The question is at what strain along [010] under uniaxial stress the density of RuMo3Si8 (Cmmm) equals 5.661 g/cm³, give or take 0.005 g/cm³. Each run is a PBEsol calculation in VASP. The choice is limited to -2, -1, 0, +1 and +2 %. Settings in between can't be run.

We start at 0 % and get 5.690 g/cm³.
We are too high at the moment. Since stretching a crystal usually lowers its density, +2 % is the sensible next step. It comes out at 5.638 g/cm³.
Drawing a straight line through the last two results gives roughly +1.1 %. The nearest setting we can use is +1 %, and it gives 5.664 g/cm³.
That is within the tolerance, so the search stops here.